Finding the biaxial strain in the (0001) plane at which GaAlN2 (P3m1) attains a target in-plane stress

I searched for the biaxial strain in the (0001) plane at which the calculated in-plane stress of GaAlN2 (P3m1) equals -10.070 GPa within 0.900 GPa. All runs used PBEsol in VASP 6.6.1. I could run the calculations only at the following settings: -2, -1, +1 and +2 %.

A first run at +2 % resulted in 8.233 GPa.

It is known that more stretching needs more tensile stress. Because the current value was too high, this pointed to +1 % as the next setting, and the run there gave 4.277 GPa.

From a straight line through the previous two runs, I estimated about -2.6 %. The nearest setting available was -2 %, where the value came out as -9.572 GPa.

This is within the tolerance, so the search ended there after three runs.